Our question is which of 9 crystals that contain tellurium has a volume per atom equal to 35.2 Å³, within a tolerance of 0.5 Å³. We answer it by calculating one candidate at a time, with PBE+D4 in CP2K.

The table below gives the mean atomic mass of each candidate, which is known in advance.

```
candidate	mean atomic mass (u)
Zn4CdTe5 (I-4m2)	101
CdTe (zinc blende)	120
Bi2TeSe2 (C2/m)	141
Zn2TeS (P-4m2)	73
ZnTe (R3m)	96
Zn8Te4Se3S (I-4m2)	81
K3SbTe4 (I-43m)	94
Cu2Te (antifluorite)	85
Al4TeSe2S (P3m1)	53
```

Among crystals that contain tellurium, a higher mean atomic mass has mostly gone together with a larger volume per atom in earlier results. This helps us decide which candidate to try next.

A first calculation is made for Zn8Te4Se3S. The result is 25.2 Å³.

This is too low, so we next choose a crystal with a higher mean atomic mass: CdTe, whose mean atomic mass is 120 u. It gives 35.1 Å³.

With this result we have found the crystal we were looking for, and no further candidates need to be examined.